Target: a longitudinal speed of sound of 7.03 km/s, within 0.10 km/s, among 11 crystals of space group Cc. Each candidate is calculated in turn with MACE-MPA-0 in MACE.

For guidance, the already known mean atomic mass of every candidate is tabulated below.

| candidate | mean atomic mass (u) |
|---|---|
| ScBSO2 | 24 |
| Si2CSO | 23 |
| ScBS2O | 27 |
| AlGaSe3 | 67 |
| ScIn2N3 | 53 |
| ScAlInN3 | 38 |
| ScInO3 | 42 |
| MnAgAsS3 | 56 |
| GeCO4 | 25 |
| AlGaInN3 | 42 |
| SiSnN2O | 38 |

Previous results for crystals of space group Cc indicate that a higher mean atomic mass mostly comes with a lower longitudinal speed of sound. Candidates were chosen with this in mind.

A first calculation, for ScAlInN3, gives 6.53 km/s. To bring the result up, ScBS2O is calculated next, with a lower mean atomic mass of 27 u. It gives 7.07 km/s. With this, a crystal matching the target of 7.03 km/s is identified. The search ends here.